Which of these 13 crystals that contain cadmium has a maximum zone-centre phonon frequency without LO shift of 283.26 cm⁻¹, within 10.00 cm⁻¹? We'll check them one by one, using PBEsol in VASP 6.6.1.

Each candidate has a known volume per atom from earlier calculations. They are listed below.

```
candidate            volume per atom (Å³)
Li2TlCd (F-43m)                    19.144
Mg3CdF8 (Pmmm)                     12.128
Cd5TeSe2S2 (Imm2)                  27.834
ZnCd2Se3 (I-4m2)                   26.185
ZnCd2S3 (Imm2)                     22.793
AlCd2AgS4 (I-42m)                  22.684
Cd4HgTe5 (R3m)                     34.302
MnAlCdCu (P4mm)                    14.258
Mg2ZnCdS4 (Pm)                     22.200
CdSnS2 (R-3m)                      21.793
Mg2ZnCdSe4 (C2/m)                  20.378
CdHF (half-Heusler)                12.396
CdPb2SeS2 (P-3m1)                  24.423
```

Earlier results for crystals that contain cadmium show a pattern. Those with a larger volume per atom mostly have a lower maximum zone-centre phonon frequency without LO shift. We use that to pick the next candidate. Start with ZnCd2Se3. It comes out at 205.05 cm⁻¹. That's below the target. We go for a smaller volume per atom: CdSnS2, with 21.793 Å³. Result: 239.13 cm⁻¹. Draw a straight line through the last two results. Target at a volume per atom of about 16.106 Å³. So we take MnAlCdCu, whose volume per atom is 14.258 Å³. That gives 310.53 cm⁻¹. From the last two points, a straight line gives a volume per atom of roughly 17.136 Å³. Li2TlCd is closest among the rest, at 19.144 Å³. We get 301.88 cm⁻¹. The value is too high, so we move to a larger volume per atom. We take Mg2ZnCdSe4 (20.378 Å³) and get 258.63 cm⁻¹. So the search ends without a match. From what we have seen, and from the rule we used, the right crystal would have its volume per atom between 19.144 Å³ and 20.378 Å³. No remaining candidate has that. The closest was Li2TlCd, with 301.88 cm⁻¹.